A search through crystals of space group C2 that contain phosphorus for a wanted value of band gap

The task is to find, among 9 crystals of space group C2 that contain phosphorus, one whose band gap is 2.05 eV to within 0.02 eV. Each candidate is calculated in turn with HSE06@PBE in GPAW. A relaxation with PBEsol preceded these calculations and provided the crystal structures.

For each candidate, the mean atomic mass is known in advance. It is listed here.

```
candidate,mean atomic mass (u)
LiAgP2S6,36.91
Ga3In5P8,64.44
BPS2O2,22.98
Al3Ga2P5,37.53
AlGa2InP4,50.64
Ga3In2P5,59.37
Al2GaIn2P5,50.82
Al2Ga2P3Cl3,39.27
AlGa2As2P,57.87
```

We can be guided by a trend seen before in crystals of space group C2 that contain phosphorus: those with a higher mean atomic mass mostly have a smaller band gap.

1. For the first candidate, AlGa2InP4, we obtain a band gap of 2.30 eV.
2. We are above the target, so we move to AlGa2As2P, with a higher mean atomic mass of 57.87 u. Its result is 2.06 eV.

This is the crystal we were looking for, so the search ends after two runs.